For Ti6GaPb (P-6m2), we look for the pressure that brings the lattice parameter c to 4.7165 Å, within 0.0040 Å. Each run uses PBE in the unnamed code. Here the calculations cover 0, 2, 4 and 8 GPa and no other settings.

We begin with 0 GPa, which gives 4.7407 Å. Right now we are too high. Here the physics helps: pressure usually shortens the lattice parameters. That points us to 4 GPa, which gives 4.6935 Å. A straight line through our last two results says about 2.1 GPa. We pick 2 GPa, the setting nearest to it, and get 4.7164 Å. Close enough: the result sits within the tolerance, so the search ends here.